Finding the biaxial strain in the (111) plane that gives C (diamond) a set density

Find, with r2SCAN-L in VASP, the biaxial strain in the (111) plane that gives C (diamond) a density of 3.60 g/cm³ within 0.02 g/cm³. The search is restricted to the settings -2.4, -1.2, 0, +1.2 and +2.4 %.

The run at 0 % comes out at 3.51 g/cm³. Value too low. Since stretching a crystal usually lowers its density, next: -2.4 %, giving 3.67 g/cm³. A linear estimate puts the target at about -1.4 %, so -1.2 % is next and gives 3.59 g/cm³. The result is close enough to 3.60 g/cm³, so the search is complete after three runs.